## Finding the strain along [0001] under uniaxial stress that gives Hg (P6/mmm) a chosen uniaxial stress

Here we look for the strain along [0001] under uniaxial stress at which the uniaxial stress of Hg (P6/mmm) equals −0.420 GPa, within 0.040 GPa, based on r2SCAN calculations in VASP 6.6.1. Runs are available only at the following settings: -1.6, -0.8, +0.8 and +1.6 %.

The search starts at +0.8 %, which gives 0.200 GPa. At this point the value is too high. We know that more stretching needs more tensile stress. Following that, the next choice is −1.6 %, and the result is −0.420 GPa. That falls within the tolerance, which completes the search in two runs.